Finding a crystal with a given formation energy among crystals of space group C2/m

In this example we search 12 crystals of space group C2/m for a formation energy of -0.942 eV/atom, allowing 0.100 eV/atom, and we calculate the formation energy of one candidate at a time with vdW-DF-C09 in SIESTA 5.4.2. The table below gives the volume per atom of every candidate, taken from earlier calculations.

```
candidate	volume per atom (Å³)
BiSbTe4	32.4
AgBiCl4	26.3
Sr2HfTaO6	13.3
MgCdH4O4	8.7
BiSeS	25.2
Sr2HfTiO6	12.7
HfPtSe2S2	21.1
K4AgAuSb2	31.7
ZrHf2Te2S4	25.0
Pt2RhTe6	24.8
PSeS	21.0
PtSnSe2S2	21.5
```

Since earlier results for crystals of space group C2/m mostly pair a larger volume per atom with a higher formation energy, we can use the volume per atom to steer the search among these candidates.

Our first choice is ZrHf2Te2S4, for which we obtain -1.499 eV/atom. As the last result is too low, we pick AgBiCl4, whose volume per atom of 26.3 Å³ is larger, and find -1.014 eV/atom. This crystal thus meets the target of -0.942 eV/atom within the tolerance, and the search is complete after two runs.